So for GaP (zinc blende), we're looking for the uniaxial strain along z where the volume per atom comes out at 19.75 Å³, within 0.03 Å³. The runs are r2SCAN, done in the unnamed plane-wave code. The choices are -3, -2.5, -2, -1.5, -1, -0.5 and 0 %. Those are the only settings we can run.

At 0 %, the result is 20.25 Å³. That's our starting point. Right now we are too high. Here is the physics: stretching a crystal usually gives it more volume. That points to -1 %. The result is 20.05 Å³. The straight line through the last two results reaches the target near -2.50 %. So next is -2.5 %, the closest we have. That gives 19.74 Å³. Close enough to 19.75 Å³. We can stop.